**Selection from crystals of the NiAs type by density**

This search targets a density of 5.64 g/cm³, within 0.20 g/cm³, among 11 crystals of the NiAs type. Each candidate is calculated separately with r2SCAN in VASP 6.6.1.

The following table gives the known mean atomic mass of every candidate.

| candidate | mean atomic mass (u) |
|---|---|
| AgSn | 113.3 |
| TiGe | 60.2 |
| AlN | 20.5 |
| PdGe | 89.5 |
| CuSn | 91.1 |
| NiS | 45.4 |
| PbSe | 143.1 |
| InTe | 121.2 |
| NaBr | 51.4 |
| NbCu | 78.2 |
| AuSn | 157.8 |

Prior data on crystals of the NiAs type link a higher mean atomic mass with a higher density in most cases. This relation directs the search.

Starting with PbSe, we obtain a density of 7.95 g/cm³. The value is too high. Next comes PdGe, with a lower mean atomic mass of 89.5 u, giving 8.82 g/cm³. Against expectation, the value for PdGe moved away from the target, showing that mean atomic mass is not all that counts. To lower the result, the search moves to a lower mean atomic mass with AlN (20.5 u), which gives 4.06 g/cm³. From a straight line through the latest two points, the target corresponds to a mean atomic mass of about 43.4 u. We calculate NiS (45.4 u), the closest match, and obtain 5.73 g/cm³. This is the crystal sought, and the search ends after four runs.